Finding the biaxial strain in the (001) plane that gives TaN (I4_1md) a wanted band gap

Question: what biaxial strain in the (001) plane gives TaN (I4_1md) a band gap of 0.82 eV, within 0.01 eV? Runs at several settings with r2SCAN in GPAW 26.7.0 answer it. Possible runs are restricted to the settings -2, -1, 0, +1 and +2 %.

The first run, at +1 %, gives 0.80 eV. That is lower than wanted, but from one run the direction is unclear. A run at +2 % gives 0.85 eV. No available setting meets the tolerance. The target 0.82 eV falls between the results of the neighbouring settings +1 % and +2 %. Of these, +1 % comes closest, at 0.80 eV. Drawing a straight line between the two results, the target would be reached at about +1.4 %.